### A worked search: substitution energy across point defects in crystals that contain indium

The task is to find which of 12 point defects in crystals that contain indium has a substitution energy of 2.0 eV, within 0.1 eV. We shall calculate the substitution energy with PBEsol in the unnamed code, taking one candidate after another.

Earlier calculations give the distance to the site's neighbours for every candidate, as shown here.

| candidate | crystal structure | defect | mean distance to neighbours (Å) |
|---|---|---|---|
| In6SbP5 | Cm | Si-doped, cell of 36 atoms | 2.54 |
| In3AgP2Se2 | P-4m2 | Si-doped, cell of 32 atoms | 2.54 |
| Ba2In2O5 | Ima2 | Zn-doped, cell of 36 atoms | 2.16 |
| AlGaIn2Sb4 | P3m1 | Mg-doped, −2.4% biaxial strain in the (0001) plane, cell of 32 atoms | 2.73 |
| InAs | Pa-3 | Sn-doped, cell of 32 atoms | 2.71 |
| In2FeS4 | spinel | N-doped, cell of 28 atoms | 1.93 |
| InCuSe2 | I-42d | Bi-doped, cell of 32 atoms | 2.81 |
| In3As2P | Pmm2 | Ge-doped, cell of 24 atoms | 2.60 |
| AgInTe2 | I-42d | P-doped, cell of 32 atoms | 2.46 |
| Na3InP2O8 | C2/m | Se-doped, cell of 42 atoms | 2.19 |
| Ti2InC | P6_3/mmc | Cd-doped, cell of 32 atoms | 3.06 |
| InAg2BiS4 | Pmn2_1 | Hg-doped, cell of 32 atoms | 2.55 |

A helpful pattern from earlier results on point defects in crystals that contain indium is that a larger distance to the site's neighbours usually comes with a lower substitution energy. We follow it when choosing.

We begin with Si-doped In6SbP5, which gives a substitution energy of 1.4 eV.

That falls short of the target, so we choose a candidate with a smaller distance to the site's neighbours, namely P-doped AgInTe2 at 2.46 Å. The calculation gives 0.9 eV.

This time the rule of thumb fails: P-doped AgInTe2 is further from the target than before. So distance to the site's neighbours is not all that counts, and we keep going. We are below the target, so we go to Zn-doped Ba2In2O5, whose distance to the site's neighbours is smaller at 2.16 Å. This gives 2.0 eV.

That is close enough to the target of 2.0 eV, so the search ends with this crystal.